**Searching single layers that contain oxygen for a target ionisation energy**

We look for a crystal among 8 single layers that contain oxygen whose ionisation energy is 7.0 eV, to within 0.1 eV. Candidates are calculated one by one with rev-vdW-DF2 in Quantum ESPRESSO.

Earlier calculations give the mean nearest-neighbour distance for every candidate, as shown in the following table.

```
candidate  mean nearest-neighbour distance (Å)
NiO2                                    1.8748
MoO3                                    1.7669
WO2F2                                   1.8174
AgPb4ClO4                               2.3108
Tl2O                                    2.5531
MoBr2O2                                 2.0372
WCl2O2                                  1.9870
TiGeO3                                  1.9231
```

Earlier results for single layers that contain oxygen show that those with a larger mean nearest-neighbour distance mostly have a lower ionisation energy. This guides the choice of the next candidate. We start with NiO2. Its ionisation energy is 8.4 eV. The result lies above the target, so the search moves to a larger mean nearest-neighbour distance. MoBr2O2, at 2.0372 Å, gives 7.0 eV. So this is the crystal that was looked for, and no further candidates need to be checked.